Calculations with LDA in GPAW were used to establish the pressure at which TiSi5N8 (I-4) attained a band gap of 2.76 eV, with a tolerance of 0.01 eV. The grid of settings comprised 0, 3, 6 and 9 GPa only.

The initial setting was 0 GPa, giving 2.73 eV.

A value that was too low came from the first run, which used an extreme setting. The remaining settings all lay on one side, so 3 GPa was taken next, with a result of 2.76 eV. With this result inside the tolerance, the search ended.